Calculations with GPAW at the rSCAN level are used to find the share of Si replaced by C at which Si (diamond) has a mean nearest-neighbour distance of 2.111 Å ± 0.040 Å. The permitted settings are 0, 12.5, 62.5, 87.5 and 100 %. No other values can be requested.

The first run, at 62.5 %, gives 1.741 Å. This is too low. A single run does not show which direction raises the value, so a second run is made at 100 %. It gives 1.538 Å.

The previous change increased the deviation. A run at 12.5 %, in the opposite direction, gives 2.131 Å. With 2.131 Å at 12.5 %, the target of 2.111 Å is met after three runs.